The task was to identify which of 15 crystals of 5 elements has a band gap of 1.848 eV within 0.100 eV. The band gap was computed successively for individual candidates with r2SCAN0 in VASP 6.6.1. The crystal structures had previously been relaxed with PBE.

The candidates and their previously known mean atomic mass are as follows.

| candidate | structure | mean atomic mass (u) |
|---|---|---|
| SiGeCSO | Cc | 32 |
| SrZrHfSnO6 | R3m | 57 |
| Li3GaMo2As2O14 | P-1 | 30 |
| Ti2PdPtSiGe | Pmm2 | 83 |
| Cs2AgAuI3Cl3 | Amm2 | 106 |
| Li3AlMo2As2O14 | P-1 | 28 |
| Li3ScMo2As2O14 | P-1 | 29 |
| Cu2AgTeS3Cl | Cm | 62 |
| LaScAlBiO6 | R3 | 52 |
| BaSrTiSnO6 | Pmmm | 49 |
| Na2NiH4Se2O10 | P-1 | 22 |
| ScAlGaBiO6 | R3 | 45 |
| SiGe3C2S2O2 | P1 | 37 |
| YScAlInN4 | P2/m | 41 |
| Si3GeC2S2O2 | P1 | 28 |

Among crystals of 5 elements, a higher mean atomic mass has mostly been found together with a smaller band gap in earlier results, and the selection of candidates was guided accordingly.

1. We began with Li3AlMo2As2O14, for which the band gap is 5.399 eV.
2. As the result exceeds the target, we turned to a crystal with a higher mean atomic mass, namely Ti2PdPtSiGe (83 u), which yields 1.936 eV.

This agrees with the target of 1.848 eV within the tolerance, so this crystal is the one sought, identified after two runs.